The question to be answered is which of 11 crystals of three elements has a transverse speed of sound of 4.8 km/s, within 0.1 km/s. The transverse speed of sound is calculated for one candidate at a time with PET-OMat-S in UPET 0.3.1.

The following table gives the known mean atomic mass of every candidate.

```
candidate  structure  mean atomic mass (u)
Fe2Co3Pt3       P4mm                109.22
VWN2            P3m1                 65.70
Ru3MoSi4       P-6m2                 63.94
Fe5NiTe6       P-3m1                 91.96
Zr5Al2C3        R-3m                 54.61
MnCrTe2       P4/mmm                 90.53
Fe2SiGe         P2_1                 53.10
Ta2NbC3          P-6                 81.81
Pt4Se3S          P-1                131.16
HfNbGe2         R-3m                104.16
Sc5In2N7      I4/mmm                 39.46
```

For crystals of three elements, earlier results indicate that the transverse speed of sound is mostly lower where the mean atomic mass is higher. This trend is used in choosing the next candidate. HfNbGe2 is calculated first. The result is 2.1 km/s. This is too low, so a crystal with a lower mean atomic mass is taken next: Sc5In2N7, whose mean atomic mass is 39.46 u. It gives 4.8 km/s. This crystal meets the target within the tolerance, and no further candidates are examined after two runs.